### Searching among crystals of 5 elements for a target minimum direct gap

Which of the 9 crystals of 5 elements reaches a minimum direct gap of 1.8 eV, within 0.1 eV? The candidates are calculated in turn with PBE, using Quantum ESPRESSO 7.5.

The mean nearest-neighbour distance of each candidate is known from earlier calculations and is listed in the following table.

<table>
<tr><th>candidate</th><th>structure</th><th>mean nearest-neighbour distance (Å)</th></tr>
<tr><td>BaSrLi8B4O12</td><td>Cmmm</td><td>1.669</td></tr>
<tr><td>Cs2ScInBrCl5</td><td>I4mm</td><td>2.863</td></tr>
<tr><td>Na2Ca6BiSbO12</td><td>R-3</td><td>2.174</td></tr>
<tr><td>CuAg2TeS3Cl</td><td>Cm</td><td>2.386</td></tr>
<tr><td>In2Tl2IBr2Cl</td><td>P4mm</td><td>3.269</td></tr>
<tr><td>Y2AlGa2InN6</td><td>P1</td><td>2.008</td></tr>
<tr><td>CsKGeH6O6</td><td>R3</td><td>1.286</td></tr>
<tr><td>BaZrHfSnO6</td><td>R3m</td><td>2.169</td></tr>
<tr><td>KLiTaNbO6</td><td>C2</td><td>2.045</td></tr>
</table>

Among crystals of 5 elements, a larger mean nearest-neighbour distance has mostly been found together with a smaller minimum direct gap in earlier results. The search makes use of this.

Starting with BaZrHfSnO6, the minimum direct gap is found to be 3.4 eV. The value is above the target, which points to a larger mean nearest-neighbour distance. Accordingly, Cs2ScInBrCl5 (mean nearest-neighbour distance 2.863 Å) is calculated and gives 2.7 eV. This is too high, so a crystal with a larger mean nearest-neighbour distance is chosen next: In2Tl2IBr2Cl, with a mean nearest-neighbour distance of 3.269 Å. It gives 1.5 eV. The rule guiding the search and the values computed so far both point to a mean nearest-neighbour distance from 2.863 Å to 3.269 Å. Every candidate not yet tried lies outside this interval. The search therefore ends after three runs, with In2Tl2IBr2Cl closest at 1.5 eV.